We want the uniaxial stress of Li3N (P6/mmm) to be 0.716 GPa, within 0.100 GPa. The question is which strain along [0001] under uniaxial stress gives this. Calculations with PBEsol in Quantum ESPRESSO 7.5 answer it. The runs can be done at -1, -0.5, +0.5 and +1 %. No other settings are possible.

The first run is at -1 %. It gives -1.526 GPa. We have a value that is too low. It is known that more stretching needs more tensile stress. This points to +0.5 % as the next setting. That run gives 0.734 GPa. This value is close enough to the target of 0.716 GPa. The search stops here. Between the runs, interpolation puts the exact value of 0.716 GPa at about +0.488 %.